Using GPAW 26.7.0 and PBEsol, we sought the biaxial strain in the (111) plane at which the strain normal to the plane of AgBr (rock salt) comes to 0.825 %, with a tolerance of 0.200 %. Runs are available only at -1, -0.5, +0.5 and +1 %.

At -1 %, the starting value is 1.562 %.

Because a crystal that is stretched in a plane usually gets thinner across it, a result that is too high points to +0.5 %. That run gives -0.784 %.

A straight line through the last two runs reaches the target near -0.53 %. The nearest available setting, -0.5 %, gives 0.782 %.

That is within tolerance, so no further run is needed. The search took three runs.